### Finding a target band gap among crystals that contain gallium

Which of 13 crystals that contain gallium has a band gap of 1.4 eV, within 0.1 eV? The band gap is calculated with HSE06 in the unnamed code, one candidate at a time.

Below, the candidates are listed with their known mean atomic masses.

| candidate | structure | mean atomic mass (u) |
|---|---|---|
| GaInP2 | P-4m2 | 62 |
| Ga2O3 | C2/m | 37 |
| GaAlP2 | P-4m2 | 40 |
| GaN | P6_3/mmc | 42 |
| GaGeTe | R-3m | 90 |
| GaAs | zinc blende | 72 |
| GaN | wurtzite | 42 |
| GaAlN2 | R3m | 31 |
| GaBAs2 | I-42d | 58 |
| GaN | rock salt | 42 |
| Al2GaP3 | I-4m2 | 36 |
| GaP | R-3m | 50 |
| Ga2O3 | corundum | 37 |

For crystals that contain gallium, earlier results suggest that mean atomic mass and band gap move in opposite directions: a higher mean atomic mass usually means a smaller band gap. This is how the candidates are chosen. Candidate 1 is Al2GaP3. The calculation gives 2.3 eV. Since the value lies above the target, we take GaN (P6_3/mmc), whose mean atomic mass is higher at 42 u. Its result is 2.7 eV. The result for GaN (P6_3/mmc) moved away from the target, against the rule of thumb. So mean atomic mass alone does not settle it, and the search goes on. Since the value lies above the target, we take GaBAs2, whose mean atomic mass is higher at 58 u. Its result is 1.6 eV. Through the last two results a straight line suggests a mean atomic mass near 61 u. GaInP2, at 62 u, is the nearest of the remaining candidates and gives 1.8 eV. For GaInP2 the value went the wrong way. This shows that mean atomic mass is only a rough guide, and the search continues. Since the value lies above the target, we take GaAs, whose mean atomic mass is higher at 72 u. Its result is 1.4 eV. This crystal is the one that was looked for, so the search stops here.